**Search among crystals of three elements for a crystal with a given formation energy**

I want to find, among 12 crystals of three elements, one with a formation energy of -0.8306 eV/atom, within 0.0600 eV/atom. I compute the candidates one after another with PET-MAD-S 1.6+D3(BJ) in UPET.

The mean atomic mass is already known for each candidate:

| candidate | structure | mean atomic mass (u) |
|---|---|---|
| CaMoN2 | P6_3/mmc | 41.01 |
| Ga2SeS | P-3m1 | 62.62 |
| MoTeSe | P-6m2 | 100.84 |
| TaNbP2 | Imm2 | 83.95 |
| Cd2TeSe | P-4m2 | 107.85 |
| Ga8As5P3 | R3m | 64.08 |
| Mg5Te4S | I-4m2 | 66.40 |
| Ga7InSb8 | P3m1 | 98.56 |
| In4Sb3As | P-43m | 112.44 |
| HfSnCl8 | P2 | 58.08 |
| ZrHfF8 | P2 | 42.17 |
| GaAlN2 | R-3m | 31.18 |

I guide the choice by a trend seen in earlier results for crystals of three elements: those with a higher mean atomic mass mostly have a higher formation energy.

I start with Ga8As5P3. Its formation energy comes out as -0.4617 eV/atom.

The last value is too high. I continue with HfSnCl8, whose mean atomic mass of 58.08 u is lower, and get -1.6609 eV/atom.

A straight line through the last two results puts the target at a mean atomic mass of about 62.23 u. Among the remaining candidates, Ga2SeS comes nearest (62.62 u). It gives -0.7574 eV/atom.

I stopped the search after three runs. The results and the search rule point to a mean atomic mass between 58.08 u and 62.62 u for a crystal with a value near -0.8306 eV/atom, yet no candidate I have not yet computed lies in this interval. Of the crystals computed, Ga2SeS came closest, with -0.7574 eV/atom.